# A target c-axis lattice thermal conductivity at 300 K for MgMoN2 (P6_3/mmc): search over the pressure

The pressure is sought at which the c-axis lattice thermal conductivity at 300 K of MgMoN2 (P6_3/mmc) reaches 36.37 W/(m K), within 0.80 W/(m K). This is answered by calculations with PBEsol in VASP 6.6.1. Runs are possible only at 0, 4, 8, 12 and 16 GPa.

A first run at 0 GPa gives 28.50 W/(m K). Too low a value was returned by the first run. That run had been made at an extreme setting. For this reason the remaining candidates all lie on one side, and 4 GPa is taken next. The result is 32.14 W/(m K). A straight line through the last two results points to about 8.6 GPa. The closest available setting, 8 GPa, gives 35.85 W/(m K). This lies within the tolerance of the target. The search is finished after three runs.

For reference, the runs are tabulated below in the sequence in which they were performed.

| pressure (GPa) | c-axis lattice thermal conductivity at 300 K (W/(m K)) |
|---|---|
| 0 | 28.50 |
| 4 | 32.14 |
| 8 | 35.85 |